At what pressure does RbLiTa2O6 (R32) have a minimum direct gap of 4.87 eV, to within 0.01 eV? I find out with calculations in GPAW 26.7.0, using GLLB-SC. Before these calculations I relaxed the crystal structures with a different method, PBEsol. For this question I am restricted to runs at 0, 5, 10 and 20 GPa.

The first run, at 0 GPa, gives 4.66 eV. The first run used a setting at one end of the available range, and its result was too low. Only the settings on one side of it are left, so I run 10 GPa next. It gives 4.88 eV. This meets the target of 4.87 eV within the tolerance, so no further run is needed. Exactly 4.87 eV would, by interpolation between the runs, lie at about 9.55 GPa.